### Finding the share of Cu replaced by Ag for a target refractive index at 589 nm in ZrZnCu2Se4 (I-42m)

This search concerns ZrZnCu2Se4 (I-42m) and its refractive index at 589 nm. The target is 3.29, with a tolerance of 0.01. The setting to vary is the share of Cu replaced by Ag, and the runs use PBEsol (shifted to the HSE06 gap) in VASP. The available settings are limited to 0, 25, 50, 75 and 100 %.

A first calculation at 25 % yields 3.44.

The first value lies above the target. One run cannot tell which way to move. A second run at 75 % gives 3.29. This is within the tolerance of the target. The search stops here.